Problem: find one of 15 crystals of two elements with a volume per atom of 12.203 Å³, allowing 0.900 Å³. Calculations use rSCAN in GPAW 26.7.0, one candidate at a time. The candidates and their known mean atomic masses:

```
candidate	structure	mean atomic mass (u)
YB2	P6/mmm	37
RhSn2	fluorite	113
BaS	rock salt	85
ZrO2	P4_2/nmc	41
TlSe	P6_3/mmc	142
LaMg	CsCl type	82
PbBi	WC type	208
AlRu	WC type	64
YGa2	P6/mmm	76
CuPd	CsCl type	85
SiC	P6_3mc	20
RuMo	R-3m	99
TlBr	rock salt	142
HfC	zinc blende	95
AlN	rock salt	20
```

In earlier results for crystals of two elements, crystals with a higher mean atomic mass mostly have a larger volume per atom. This rule, which applies to crystals of two elements, directs the search.

Start with HfC. The result is 15.877 Å³. This result is too high. A crystal with a lower mean atomic mass is tried next. That is YGa2, with a mean atomic mass of 76 u. It gives 20.836 Å³. The rule of thumb fails for YGa2: its result is further from the target. The mean atomic mass does not account for everything, so the search goes on. A crystal with a lower mean atomic mass was required, since the result was too high. For YB2, with 37 u, the calculation yielded 12.052 Å³. This crystal is the one sought, and the search ends.